The task is to find the share of In replaced by Al at which In6As5P (Cm) has a shear modulus of 30.5 GPa. A deviation of 0.5 GPa is allowed. Each run uses PBE in the unnamed plane-wave code. Settings in between cannot be run. The allowed settings are 33.3, 66.7, 83.3 and 100 %.

We start at 66.7 %. The result is 35.6 GPa. Too high so far. A single run cannot show the direction. We therefore try 100 %, which gives 41.0 GPa. The last two runs give a linear estimate of about 35 %. The nearest available setting is 33.3 %. There we get 30.7 GPa. At 33.3 %, the result is 30.7 GPa. This lies within the tolerance. The search ends after three runs.

All runs just described are gathered in the table below. Read it from top to bottom to follow the order of the work.

<table>
<tr><th>share replaced (%)</th><th>shear modulus (GPa)</th></tr>
<tr><td>66.7</td><td>35.6</td></tr>
<tr><td>100</td><td>41.0</td></tr>
<tr><td>33.3</td><td>30.7</td></tr>
</table>